### Matching the volume per atom of Na4LiBr5 (I4/mmm) to a goal through the strain along [001] under uniaxial stress

We want to find the strain along [001] under uniaxial stress at which Na4LiBr5 (I4/mmm) has a volume per atom of 26.364 Å³, give or take 0.010 Å³. To find it, we run PBE calculations in Quantum ESPRESSO. The available settings are limited to -1, -0.5, 0, +0.5 and +1 %.

The first run, at +1 %, gives 26.519 Å³.

Our current value is too high, and stretching a crystal usually gives it more volume. The search therefore moves to 0 %, which gives 26.370 Å³.

This lies within the tolerance around the target of 26.364 Å³, and the search stops after two runs.